# Finding the strain along [010] under uniaxial stress that gives Zr3HfSe12 (Cm) the right band gap

The aim here is to find the strain along [010] under uniaxial stress at which the band gap of Zr3HfSe12 (Cm) reaches 0.250 eV, within 0.020 eV. Calculations with rVV10 in the unnamed code provide the answer. Because runs can only be performed at -3, 0, +1.5 and +3 %, the question comes down to choosing among these settings.

To begin with, a run at 0 % gives 0.150 eV. Since the value is too low and the direction is not yet known, a second run is made at +1.5 %. It yields 0.247 eV. This result is close enough to the target of 0.250 eV, and the search stops.